### A search among crystals of space group Cm for a given band gap

Among 8 crystals of space group Cm, a crystal with a band gap of 3.3 eV, within 0.1 eV, is sought. Each candidate is calculated in turn with HSE06 using VASP. The crystal structures had been relaxed beforehand with PBEsol. For every candidate, the mean atomic mass is known in advance, as listed here.

```
candidate	mean atomic mass (u)
ScAl2GaN4	28.08
MnIn2AgSe3S	82.68
CsK3Se6	72.40
AlIn3O6	46.74
Zn3GeO4	41.60
Ba3TiAl2O8	45.84
Si7Ge4Sn	50.49
AlGa2InSb2AsP	78.83
```

Earlier results for crystals of space group Cm show that a higher mean atomic mass mostly comes with a smaller band gap. This trend guides the choice of candidates. For AlGa2InSb2AsP, the first candidate, the band gap comes out as 1.2 eV. The value lies below the target, so AlIn3O6, whose mean atomic mass is lower at 46.74 u, is calculated next. It gives 3.3 eV. The result agrees with the target of 3.3 eV within the tolerance. The search ends with this crystal.